**Finding the biaxial strain in the (0001) plane that gives Co2Ru4WMo (P-6m2) a chosen in-plane stress**

The task is to find the biaxial strain in the (0001) plane at which Co2Ru4WMo (P-6m2) has an in-plane stress of 9.195 GPa, within 1.000 GPa. The calculations use PBE in VASP. The available settings are limited to -2, -1, +1 and +2 %.

The first run is at −2 % and gives −11.283 GPa. So far the value is too low. It is known that more stretching needs more tensile stress. This points to +1 % as the next setting. The result is 4.639 GPa. A straight line through the last two runs reaches the target near +1.9 %. The nearest available setting is +2 %, which gives 8.754 GPa. This lies within the tolerance. The search ends after three runs.